## Finding the pressure that gives TiH2 (I4/mmm) a target density of states near the Fermi level

At what pressure does the density of states near the Fermi level of TiH2 (I4/mmm) reach 0.29 states/eV per atom, within 0.01 states/eV per atom? We answer this with PBEsol calculations in VASP. We can carry out calculations at 0, 3, 6, 9 and 12 GPa, and at no other settings.

The first run, at 9 GPa, gives 0.31 states/eV per atom. The value lies above the target, so a second point at 12 GPa was calculated to fix the direction. It gives 0.29 states/eV per atom. That meets the tolerance, and the search finishes after two runs.